The transverse strain of TaCr3CN3 (P3m1) is to reach -0.41 %, within 0.04 %, by a suitable choice of strain along [0001] under uniaxial stress. Calculations with PBEsol in the unnamed plane-wave code find it. The available settings are limited to -1.6, -0.8, +0.8 and +1.6 %.

At -1.6 %, the first run gives 0.42 %. So far the result is too high, and a crystal that is stretched in one direction usually shrinks across it. This points to -0.8 %, which gives 0.20 %. The last two runs, joined by a straight line, meet the target at about +1.42 %. At +1.6 %, the nearest setting, the result is -0.40 %. This lies within the tolerance, so the search ends after three runs.